At which share of In replaced by Ga does In4SbP3 (P-43m) have a lattice parameter a of 5.8434 Å? A deviation of up to 0.0200 Å is accepted. The search uses r2SCAN calculations run in the unnamed plane-wave code. Calculations can be performed at 0, 25, 50, 75 and 100 % and at no other setting.

A first run at 100 % gives 5.6232 Å.

The first run used a setting at one end of the range. Its result was too low. Only settings on one side now remain. The next run uses 50 %. It gives 5.8468 Å.

This matches the target of 5.8434 Å closely enough. The search ends.

By interpolation, the setting for exactly 5.8434 Å is about 50.8 %.